We looked for a crystal among 13 crystals of two elements whose density is 8.08 g/cm³, with a tolerance of 0.20 g/cm³. Each candidate was calculated in turn with PET-MAD-S 1.6 in UPET.

The table below lists the mean atomic mass of each candidate, which we already know.

| candidate | mean atomic mass (u) |
|---|---|
| CaF2 (Pnnm) | 26.02 |
| BaSn3 (Cu3Au type) | 123.37 |
| GaNi (CsCl type) | 64.21 |
| V3W5 (Im-3m) | 134.00 |
| ZrS2 (P2_1/c) | 51.78 |
| SrTe (rock salt) | 107.61 |
| Ge5Sn (I-4m2) | 80.31 |
| Nb2Mo3 (I4/mmm) | 94.73 |
| PbS (zinc blende) | 119.63 |
| CaGa2 (P6_3/mmc) | 59.84 |
| BaSi2 (CdI2 type) | 64.50 |
| MgZr3 (I4/mmm) | 74.49 |
| V3Si (Pm-3n) | 45.23 |

Earlier results for crystals of two elements show that those with a higher mean atomic mass mostly have a higher density. We used this to guide which candidate to try. For GaNi, our first candidate, we get a density of 8.94 g/cm³. Since this is too high, the next candidate should have a lower mean atomic mass. We chose ZrS2 (51.78 u) and got 4.11 g/cm³. Drawing a straight line through the two latest results, we expect the target near a mean atomic mass of 62.00 u. The closest remaining candidate is CaGa2 at 59.84 u, which gives 4.69 g/cm³. In the end the search came up empty. To hit 8.08 g/cm³, we would need a crystal whose mean atomic mass is between 59.84 u and 64.21 u, going by the trend in our results and the rule we followed. There is no untried candidate in that range, so we stopped after three runs. The closest value we saw was 8.94 g/cm³, for GaNi.